# Matching a specified lattice parameter a among crystals of space group Pm-3m that contain nitrogen

Objective: identify which of 10 crystals of space group Pm-3m that contain nitrogen has a lattice parameter a of 4.4770 Å, within 0.0200 Å. The lattice parameter a is calculated for one candidate at a time with BEEF-vdW in VASP. Known values of mean atomic mass for all candidates:

```
candidate  mean atomic mass (u)
Zr3HfCN3                     63
Hf3CdN4                      88
MgHf3N4                      77
TiCr3N4                      32
HfTi3CN3                     47
Hf3CuN4                      82
Hf4C3N                       96
HfNb3CN3                     64
Zr4C3N                       52
Ti3CrN4                      31
```

Selection rule, valid for crystals of space group Pm-3m that contain nitrogen: a higher mean atomic mass mostly indicates a larger lattice parameter a, according to earlier results.

The first candidate is HfTi3CN3. Its lattice parameter a is 4.3602 Å. Below target. Selecting a higher mean atomic mass: HfNb3CN3, mean atomic mass 64 u, result 4.4699 Å. The result agrees with the target of 4.4770 Å within the tolerance. This crystal is therefore the one sought, found after two runs.